Which of 10 films that contain selenium has a surface energy of 0.35 J/m², within 0.01 J/m²? To find out, I calculated the surface energy for one candidate at a time. I used PET-MAD-S 1.6 in UPET. The table below lists the mean nearest-neighbour distance of each candidate. These values come from earlier calculations.

\begin{tabular}{lrrr}
\hline
candidate & crystal structure & film & mean nearest-neighbour distance (Å) \\
\hline
Zn2HgTe2Se(11-20) & P3m1 & 6.4 Å & 2.563 \\
Sn2Sb2Te4Se(010) & Cm & 12.2 Å & 2.838 \\
Zn5Se4S(100) & I-4m2 & 5.9 Å & 2.367 \\
CdHgTeSe(11-20) & P3m1 & 9.1 Å & 2.670 \\
Hg5Se4S(11-20) & R3m & 8.6 Å & 2.573 \\
CdSnTeSe(11-20) & R3m & 6.5 Å & 2.732 \\
Cd4PbSe5(100) & Imm2 & 4.4 Å & 2.603 \\
MgCd2Te2Se(11-20) & P3m1 & 4.5 Å & 2.648 \\
Pb4Te2SeS(010) & C2/m & 11.0 Å & 2.927 \\
Zn5Te2Se3(100) & Imm2 & 6.2 Å & 2.444 \\
\hline
\end{tabular}

We use a trend to guide the search. For films that contain selenium, earlier results link a larger mean nearest-neighbour distance to a lower surface energy in most cases.

1. The search begins with Sn2Sb2Te4Se(010). Its surface energy is 0.11 J/m².
2. The result falls short of the target. The next crystal needs a smaller mean nearest-neighbour distance. Zn2HgTe2Se(11-20) fits this with 2.563 Å. Its result is 0.26 J/m².
3. Following a linear estimate, the target should lie at a mean nearest-neighbour distance of about 2.398 Å. No remaining crystal is closer to this than Zn5Se4S(100), at 2.367 Å. Its result is 0.49 J/m².
4. The last two results define a straight line. On this line, the target lies at a mean nearest-neighbour distance of about 2.486 Å. The next candidate is Zn5Te2Se3(100), with 2.444 Å. It gives 0.41 J/m².

After four runs, no matching crystal was found. The search rule and the earlier results set the expected mean nearest-neighbour distance between 2.444 Å and 2.563 Å. However, no untried candidate has a mean nearest-neighbour distance in this interval. The nearest result belongs to Zn5Te2Se3(100), with a value of 0.41 J/m².